## Locating the strain along [100] under uniaxial stress at which Ge2TeS (Cm) attains a target volume per atom

The question addressed is which strain along [100] under uniaxial stress brings the volume per atom of Ge2TeS (Cm) to 25.007 Å³, within 0.040 Å³. Answers are obtained from PBE calculations carried out in Quantum ESPRESSO 7.5. Calculations are available only at the following settings: -2.4, -1.2, 0, +1.2 and +2.4 %.

The search begins at 0 %, where the result is 24.806 Å³. The result up to this point is too low. Given that stretching a crystal usually gives it more volume, the setting +2.4 % is examined next. It gives 25.213 Å³.

A linear estimate from the two latest runs gives approximately +1.2 %. The nearest available setting is +1.2 %, where the result is 25.005 Å³. This is within the tolerance around the target, and no further runs are needed. The search required three runs in total.